## Crystals of three elements and their maximum zone-centre phonon frequencies without LO shift: finding a match

So here's the problem: of 11 crystals of three elements, which one has a maximum zone-centre phonon frequency without LO shift of 514.01 cm⁻¹, to within 20.00 cm⁻¹? We'll compute the maximum zone-centre phonon frequency without LO shift one candidate at a time, with PBEsol in the unnamed code. From earlier calculations, we already know the mean nearest-neighbour distance of each candidate:

\begin{tabular}{lrr}
\hline
candidate & structure & mean nearest-neighbour distance (Å) \\
\hline
CuAgSn2 & P3m1 & 2.73 \\
CsPbBr3 & cubic perovskite & 3.18 \\
W3Mo2N5 & P-6m2 & 2.16 \\
LiLaGe & P6\_3mc & 2.80 \\
ZnGaAu & P-62m & 2.63 \\
YScN2 & P4/mmm & 2.34 \\
Li5NCl2 & R-3m & 2.18 \\
Al2Ga3Sb5 & Imm2 & 2.65 \\
WMoC & R3m & 2.11 \\
AlCuW & Imma & 2.53 \\
Ta2WN3 & P-62m & 2.05 \\
\hline
\end{tabular}

So for crystals of three elements, the earlier results suggest a rule: when the mean nearest-neighbour distance is larger, the maximum zone-centre phonon frequency without LO shift is mostly lower. We use that to pick candidates.

So we try LiLaGe first, and the maximum zone-centre phonon frequency without LO shift is 403.29 cm⁻¹.

We're under the target, so the next candidate should have a smaller mean nearest-neighbour distance. ZnGaAu has 2.63 Å, and it comes out at 194.74 cm⁻¹.

The rule of thumb doesn't hold for ZnGaAu: the result got further from the target, so other things matter besides the mean nearest-neighbour distance. We're under the target, so the next candidate should have a smaller mean nearest-neighbour distance. WMoC has 2.11 Å, and it comes out at 675.18 cm⁻¹.

A straight line through the last two results puts the target at a mean nearest-neighbour distance of about 2.28 Å. Of the crystals left, YScN2 comes nearest with 2.34 Å, and it gives 526.55 cm⁻¹.

This result falls within the tolerance, which makes this crystal the one being looked for.